**Progress on adjusting pressure to bring the volume per atom of LuAuSn (half-Heusler) to a target value**

At which pressure does LuAuSn (half-Heusler) reach a volume per atom of 23.79 Å³, within 0.03 Å³? We settle this with r2SCAN calculations done in GPAW 26.7.0. We can run the calculation at 0, 1, 2 and 3 GPa, but not at settings between these values.

The search begins at 0 GPa, with a result of 24.03 Å³.

Our current value was too high. Physics helps here: pressure lowers the volume per atom. That fixes the side of the next setting, 1 GPa, and the run there gave 23.79 Å³. This result is inside the tolerance, so the search is complete.